For GaMo3 (Pm-3n), the density is to reach 9.58 g/cm³, within 0.01 g/cm³. The biaxial strain in the (001) plane needed for this is found with MACE-MPA-0 calculations in MACE 0.3.16. The available runs are limited to 0, +0.75, +1.5 and +2.25 %.

Starting at 0 %, the value is 9.66 g/cm³. The next run uses +1.5 % and gives 9.50 g/cm³. This choice follows from the last result, which was too high, and from the fact that stretching a crystal usually lowers its density. A straight line through the last two points crosses the target at about +0.75 %. The run at +0.75 %, the nearest setting, gives 9.58 g/cm³. That is within the tolerance, so no further run is needed.

All runs described above are collected in the following table. They appear in the order of calculation.

| strain (%) | density (g/cm³) |
|---|---|
| 0 | 9.66 |
| 1.5 | 9.50 |
| 0.75 | 9.58 |